Among 12 crystals of space group Pmmm, the aim is a longitudinal speed of sound of 7.295 km/s within 0.100 km/s. Candidates are calculated one after another with SevenNet-l3i5 in SevenNet.

For each candidate, the table gives the known mean atomic mass.

```
candidate   mean atomic mass (u)
Fe2CoNi                       57
CoNiRu2                       80
HfTi2SiO8                     36
HfTi2WO8                      49
Mg2Cd2TeS3                    62
ZrTi2WO8                      42
MnCoNiPd                      70
HfSiGe2O8                     40
SiGeSn2O8                     39
TaCoNiIr                     123
Fe3Ni8Au                      70
Co2AgIr                      104
```

For crystals of space group Pmmm, earlier results point to a trend: a higher mean atomic mass mostly comes with a lower longitudinal speed of sound. The choice of candidates follows it.

Starting with HfSiGe2O8, the calculation gives 7.599 km/s. Since the result is too high, the next candidate has a higher mean atomic mass. HfTi2WO8, with 49 u, gives 6.707 km/s. Next is ZrTi2WO8, with a mean atomic mass of 42 u, closest among the remaining candidates to the estimate of 43 u from a straight line through the last two results. It gives 7.232 km/s. The target of 7.295 km/s is met within the tolerance by this crystal, and no further candidates are needed.